We look for the pressure that gives V2Zn2O7 (C2/m) a density of 4.2 g/cm³, within 0.1 g/cm³, using PBE calculations in VASP 6.6.1. Runs can only be set up at the following settings: 0, 3, 6 and 12 GPa.

At 12 GPa, the first run gives 4.6 g/cm³. So far the result is too high, and it is known that pressure raises the density. The search therefore continues with 3 GPa and obtains 4.2 g/cm³. That is close enough to 4.2 g/cm³ to lie within the tolerance, so the search stops after two runs.